Finding the share of Sb replaced by P that gives ScSb (rock salt) the wanted Debye temperature

The question is at which share of Sb replaced by P the Debye temperature of ScSb (rock salt) reaches 282 K, within 10 K. We answer it with PBEsol calculations in VASP. Runs exist for 0, 25, 50, 75 and 100 %. Those are the only settings we can pick from.

So first we try 50 %. That gives 379 K. That's over the target, and a single run doesn't show the direction. So we try 100 %, and that gives 556 K. A straight line through the last two results hits the target at roughly 23 %. The nearest setting to that is 25 %, which gives 334 K. Using a straight line through the two latest runs, we'd expect the target at about 7 %. We run the nearest setting, 0 %, and get 289 K. This is close enough to the target of 282 K, and we can stop.